We search for the pressure that sets the lattice parameter b of HfTi2CN2 (Immm) to 4.3458 Å within 0.0040 Å. Each run uses PBE in VASP. Calculations are available only at 0, 4, 8, 12 and 16 GPa.

The initial setting is 8 GPa. It yields 4.3884 Å.

The result to date is too high. The next step follows from the fact that pressure usually shortens the lattice parameters. Setting 12 GPa gives 4.3677 Å.

A linear estimate places the target near 16.2 GPa. The closest available setting is 16 GPa. The run gives 4.3481 Å.

The result 4.3481 Å at 16 GPa lies within the tolerance. The search ends after three runs.